At which pressure does the density of PtSe2 (2H-MoS2 type) reach 12.9 g/cm³, within 0.2 g/cm³? We answer this with r2SCAN+rVV10 calculations in the unnamed plane-wave code. The available runs cover -2, -1, 0, 1.8, 4.2, 9, 18, 30, 45 and 60 GPa and no other settings.

We start at 0 GPa and obtain 9.3 g/cm³. The value so far is too low. Since pressure raises the density, the next run moves to 18 GPa. It gives 11.3 g/cm³. From the last two runs, a linear estimate gives 32.4 GPa. At 30 GPa, the closest available setting, the result is 12.1 g/cm³. Drawing a straight line through the last two points gives about 42.0 GPa. The nearest setting we can use, 45 GPa, yields 12.9 g/cm³. That meets the target of 12.9 g/cm³ within the tolerance. The search ends after four runs.